For SrO (rock salt), the share of O replaced by Se is sought at which the volume per atom equals 28.15 Å³ to within 0.70 Å³. The calculations employ PBE and were run in Quantum ESPRESSO. Calculations can be carried out only at the following settings: 0, 25, 50, 75 and 100 %.

The initial run was made at 25 % and produced 21.71 Å³. As the value is too low and the direction of the dependence is not yet known, a second run followed at 50 %, with the result 25.32 Å³.

A linear estimate from the last two results places the target at about 70 %. The run was made at 75 %, the closest setting available, and yielded 28.44 Å³. The search is therefore complete, having required three runs in total.

The table below gives the complete record of runs, arranged in the order in which they were made.

| share replaced (%) | volume per atom (Å³) |
|---|---|
| 25 | 21.71 |
| 50 | 25.32 |
| 75 | 28.44 |